We search for the biaxial strain in the (0001) plane that sets the in-plane stress of MgZnO2 (P3m1) to -1.3 GPa within 0.2 GPa. Each run uses rigid-ion Morse in LAMMPS. Calculations are available only at -1.5, -0.75, +0.75 and +1.5 %.

Our first run uses +0.75 % and returns 1.0 GPa. The result to date is too high. The next step follows from the fact that more stretching needs more tensile stress. Setting -0.75 % gives -1.2 GPa. This is within the tolerance, so no further run is needed.